Question: at which share of Al replaced by Ga does the lattice parameter a of LuAlO3 (R32) reach 5.2714 Å, within 0.0040 Å? Calculations with MACE-MPA-0 in MACE 0.3.16 are used to answer it. The available settings are restricted to 0, 25, 50, 75 and 100 %.

Starting point: 50 %, with a result of 5.2892 Å. Since the value is too high and its dependence on the setting is not yet known, a second run is made at 0 %. It gives 5.2521 Å. By a linear estimate through the last two points, the target lies at about 26 %. The next run uses 25 % and yields 5.2699 Å. That lies within the tolerance, so no further run is needed. Total: three runs.